The minimum direct gap of crystals that contain tungsten: a search for a target value

Which crystal should we pick? The candidates are 9 crystals that contain tungsten. The goal is a minimum direct gap of 1.38 eV, within 0.02 eV. We compute the minimum direct gap of each candidate separately, with LDA in VASP. Before these calculations, each structure was relaxed with PBE+D3(BJ).

We already know the mean atomic mass for every candidate. Here it is:

```
candidate   structure  mean atomic mass (u)
WMo3Se2S6        P3m1                    68
WSeS            P-3m1                    98
W3MoTe4Se4         Cm                   123
WMoTe4             Cm                   132
WMoSe2S2           Pm                    84
WMoSe3S          P3m1                    91
WMo3S8           Pmm2                    61
WMo3Se8          Pmm2                    92
W2MoSe2S4          Cm                    83
```

Here a rule from crystals that contain tungsten helps. As the mean atomic mass goes up, the minimum direct gap mostly goes down in these crystals. We choose accordingly.

1. The first candidate is WMoSe3S. Its minimum direct gap comes out at 1.06 eV.
2. To bring the value up, the next candidate has a lower mean atomic mass: WMo3S8 (61 u). The result is 1.38 eV.

So this is the crystal that matches the target of 1.38 eV. The search ends.